Calculations with PET-OMat-S, performed in UPET 0.3.1, were used to establish at which pressure the density of CoNi2PdSi8 (Cm) came to 5.19 g/cm³ within a tolerance of 0.01 g/cm³. Only the settings 0, 1.5, 3 and 6 GPa were accessible to the calculations.

The search began at 0 GPa, where the result was 5.09 g/cm³. The current value was too low, and because pressure raises the density, the search turned to the side this implied. At 3 GPa the result was 5.19 g/cm³. This value satisfied the tolerance set for the target, and the search finished after two runs in total.